Search over pressure for a target lattice parameter a of ZnSnO2 (Pm)

The aim is a lattice parameter a of 4.64 Å for ZnSnO2 (Pm), within 0.02 Å, and the pressure needed for it is determined by calculation (PBEsol, CP2K). Runs are possible at 0, 4, 8 and 16 GPa and at no other settings.

A first run was made at 0 GPa, giving 4.90 Å. Because pressure usually shortens the lattice parameters, a value that is too high indicates on which side the next setting should lie. The run is therefore made with 4 GPa. It gives 4.72 Å. The direction of the last step was correct, but it did not go far enough. At 16 GPa, further on, 4.52 Å was obtained. According to a straight line through the last two points, the target lies at about 8.8 GPa. A run at the nearest setting, 8 GPa, yielded 4.63 Å. As the target is reached within the tolerance, the search is stopped. Four runs were made in all.

The table below lists every run described above, in chronological order.

```
pressure (GPa)  a (Å)
0                4.90
4                4.72
16               4.52
8                4.63
```